A chosen volume per atom for GaAlSb2 (R3m), reached by varying the biaxial strain in the (0001) plane

We look for the biaxial strain in the (0001) plane that brings the volume per atom of GaAlSb2 (R3m) to 29.31 Å³ (tolerance 0.10 Å³), calculating with PET-OMAD-S in UPET 0.3.1. The choice is limited to -2.4, -1.2, 0, +1.2 and +2.4 %. Settings in between can't be run.

A first run at 0 % comes out at 28.82 Å³. We are too low at the moment. Since stretching a crystal usually gives it more volume, +2.4 % is the sensible next step. It comes out at 29.88 Å³.

Drawing a straight line through the last two results gives roughly +1.1 %. The nearest setting we can use is +1.2 %, and it gives 29.36 Å³. That is within the tolerance, so the search stops here.

Below is a summary of the runs, in the sequence they were carried out.

```
strain (%)  volume per atom (Å³)
0                          28.82
2.4                        29.88
1.2                        29.36
```